Out of 12 crystals that contain chlorine, we look for one with a minimum direct gap of 7.8 eV, within 0.3 eV, and compute the minimum direct gap one candidate at a time with GLLB-SC in GPAW 26.7.0. Before these calculations, we relax the crystal structures with a different method, PBE. The mean atomic mass is known for each crystal, and we list it below:

| candidate | structure | mean atomic mass (u) |
|---|---|---|
| Sr2ClF3 | R3m | 45 |
| LiInTl2Cl6 | P-3m1 | 74 |
| Na2BrCl | R-3m | 40 |
| Cs2YAgCl6 | Fm-3m | 68 |
| Ag2BrCl | R-3m | 83 |
| NaLiCl2O8 | Amm2 | 19 |
| Mg2Cd2P2BrCl | C2 | 56 |
| SrCl2 | fluorite | 53 |
| Na2LiBr2Cl | P3m1 | 41 |
| CuCl | zinc blende | 49 |
| Al2Cu2SbPCl2 | C2 | 51 |
| Tl3BrCl2 | P-6m2 | 127 |

If we look at earlier results for crystals that contain chlorine, a higher mean atomic mass mostly comes with a smaller minimum direct gap. We choose the next candidate with that in mind.

The first candidate is LiInTl2Cl6, which gives 6.1 eV.

The result is below the target, so we go for a lower mean atomic mass. With Mg2Cd2P2BrCl, at 56 u, we get 3.6 eV.

The result for Mg2Cd2P2BrCl moves away from the target, against the rule of thumb, so mean atomic mass is not all that matters. We keep searching. Since we're below the target, we try NaLiCl2O8, with its lower mean atomic mass of 19 u. It gives 9.7 eV.

If we draw a straight line through the last two points, the target sits near a mean atomic mass of 31 u. The closest remaining candidate is Na2BrCl, at 40 u, and it gives 8.0 eV.

That is the one we want, so we stop the search after four runs.